## Finding the share of Cr replaced by Nb that gives Cr3Ga (Pm-3n) the wanted density

The question here is at which share of Cr replaced by Nb the density of Cr3Ga (Pm-3n) reaches 8.148 g/cm³, within 0.030 g/cm³. We answer it with PET-OMat-S calculations in UPET 0.3.1. Only a fixed set of settings is available for runs, namely 0, 33.3, 50, 83.3 and 100 %.

We start at 100 % and get 8.267 g/cm³. With the first run at one end of the range and its value too high, the remaining choices all lie on one side. Running 50 % gives 8.012 g/cm³. The last two runs, joined by a straight line, point to about 77 %. So we take 83.3 %, the closest available setting, which gives 8.162 g/cm³. This falls inside the tolerance, so the search is finished.